Target: a strain normal to the plane of -0.730 % ± 0.100 % for La2CuRuSb4 (P-4m2). Parameter varied: biaxial strain in the (100) plane. Method: PBE, VASP 6.6.1. Only the settings -1, -0.5, +0.5 and +1 % are available for the calculations.

At +1 % the first result is -0.984 %. The current result is too low. It is known that a crystal that is stretched in a plane usually gets thinner across it, so the search moves to -0.5 %, where the value is 0.501 %. With the target lying between the results at -0.5 % and +1 %, a run at +0.5 % follows, returning -0.495 %. No setting meets the tolerance. The target of -0.730 % lies between the results for the neighbouring settings +0.5 % and +1 %, but neither result is close enough. The nearer is +0.5 %, with -0.495 %. A straight line between the two results reaches the target at about +0.74 %.